This section looks for the share of Sn replaced by Hf that brings the volume per atom of SnSe2 (CdI2 type) to 25.556 Å³ within 0.060 Å³. Each run is a PBE+D3(BJ) calculation in the unnamed plane-wave code. Calculations are limited to this set: 0, 25, 50, 75 and 100 %.

The first run, at 50 %, gives 25.178 Å³. Too low so far. To see which way the value moves, we try 100 % and get 24.290 Å³. The linear estimate from the last two runs is about 29 %. At 25 %, the nearest available setting, we get 25.399 Å³. The direction was right but the step was too small. Going on to 0 %, we get 25.573 Å³. That is close enough to 25.556 Å³, and the search ends after four runs. Between the runs, an interpolation puts exactly 25.556 Å³ at roughly 2.4 %.